At which biaxial strain in the (11-20) plane does the in-plane stress of ZnTe (P6_422) reach 2.5 GPa? We allow a tolerance of 0.2 GPa and find the answer with PBEsol calculations in VASP. The settings available to us are limited to -2.4, -1.2, +1.2 and +2.4 %, so the search has to stay within these values.

Our first calculation is at −1.2 %, and the result is −1.3 GPa. Let us use what we know from physics. The current value is too low, and more stretching needs more tensile stress. That points us toward +1.2 %, and the calculation gives 1.2 GPa. A linear estimate from the last two runs puts the target at about +2.4 %. The nearest setting we can use is +2.4 %, which gives 2.4 GPa. Because this is within the tolerance, the search is finished after three runs.